I wanted one of 11 crystals of three elements with a longitudinal speed of sound of 2.240 km/s, within 0.100 km/s. The candidates were calculated one by one with PET-OMat-S in UPET 0.3.1.

The table lists the mean atomic mass of each candidate, which was known beforehand:

```json
[
  {"candidate": "NiCu3Ag2", "structure": "C2/m", "mean atomic mass (u)": 78},
  {"candidate": "SiCN2", "structure": "Pmn2_1", "mean atomic mass (u)": 17},
  {"candidate": "MoSiGe", "structure": "Fdd2", "mean atomic mass (u)": 66},
  {"candidate": "InCuPd2", "structure": "I4/mmm", "mean atomic mass (u)": 98},
  {"candidate": "CuInS2", "structure": "I-42d", "mean atomic mass (u)": 61},
  {"candidate": "Si8PbC", "structure": "R3m", "mean atomic mass (u)": 44},
  {"candidate": "In2SbP", "structure": "R-3m", "mean atomic mass (u)": 96},
  {"candidate": "W2SiGe", "structure": "Pmmm", "mean atomic mass (u)": 117},
  {"candidate": "Co2NiPd", "structure": "Pmm2", "mean atomic mass (u)": 71},
  {"candidate": "HfTiN2", "structure": "C2/m", "mean atomic mass (u)": 64},
  {"candidate": "GaAuBi2", "structure": "P3m1", "mean atomic mass (u)": 171}
]
```

Looking at earlier results for crystals of three elements, those with a higher mean atomic mass tend to have a lower longitudinal speed of sound. I used that to pick candidates.

The first calculation is for NiCu3Ag2. It gives 4.360 km/s. That's too high, so next is a crystal with a higher mean atomic mass: W2SiGe, at 117 u. It gives 4.641 km/s. W2SiGe went in the opposite direction to what the mean atomic mass suggested, so the mean atomic mass is only a rough guide. Since the result is above the target, I picked a crystal with a higher mean atomic mass, GaAuBi2 with 171 u, and got 2.220 km/s. It's within the tolerance, so this is the one. Total: three runs.